The pressure is sought at which the lattice parameter b of AlIn2Sb2As (Imm2) comes to 13.07 Å, within 0.02 Å. The lattice parameter b is calculated with LDA in GPAW 26.7.0. The admissible settings are 0, 1.5, 3 and 4.5 GPa, and no others.

First result, at 0 GPa, is 13.11 Å.

Result so far: too high. Known relation: pressure usually shortens the lattice parameters. Next setting accordingly: 3 GPa. Value: 12.91 Å.

The results at 0 GPa and 3 GPa lie on either side of the target. At 1.5 GPa, between the two: 13.01 Å.

The target 13.07 Å falls between the results for 0 GPa and 1.5 GPa, which are adjacent settings. Both miss the tolerance. Closest: 0 GPa, at 13.11 Å. A straight line between the two results crosses the target near 0.6 GPa.